## Finding the biaxial strain in the (001) plane that sets the band gap of Ga4As2PN (I-4)

Goal: find the biaxial strain in the (001) plane that gives Ga4As2PN (I-4) a band gap of 0.28 eV, to within 0.02 eV. Each run is a PBEsol calculation in Quantum ESPRESSO. The available settings are -1, 0, +1 and +2 %. No other settings can be run.

First run: +2 %, giving 0.22 eV. After a first run at the end of the range that came out too low, only one direction is left. 0 % gives 0.42 eV. A linear estimate from the last two runs points to about +1.4 %. We run the nearest setting, +1 %, and get 0.32 eV. The search ends without a match. The target of 0.28 eV falls between the results for +1 % and +2 %, but both miss the tolerance. +1 % comes closest, at 0.32 eV. Linear interpolation gives about +1.4 % for the target.

All runs described above are listed here in order.

| strain (%) | band gap (eV) |
|---|---|
| 2 | 0.22 |
| 0 | 0.42 |
| 1 | 0.32 |